We wanted to find the biaxial strain in the (0001) plane at which Cd8Te3Se4S (P3m1) had a volume per atom of 31.867 Å³, give or take 0.040 Å³. For that we ran PBE in VASP 6.6.1. Only the settings -1, -0.5, 0, +0.5 and +1 % are admissible for the calculations.

Our first try was at -1 %, which came out at 31.297 Å³. At this point the value was too low. We knew that stretching a crystal usually gives it more volume, so we moved to 0 %, which gave 31.668 Å³. We drew a straight line through the last two points, which hit the target near +0.54 %. We ran at +0.5 %, the closest setting we had, and got 31.852 Å³. That landed within the tolerance, which ended the search.

All of the runs from above are collected in the table below, first to last.

```
strain (%),volume per atom (Å³)
-1,31.297
0,31.668
0.5,31.852
```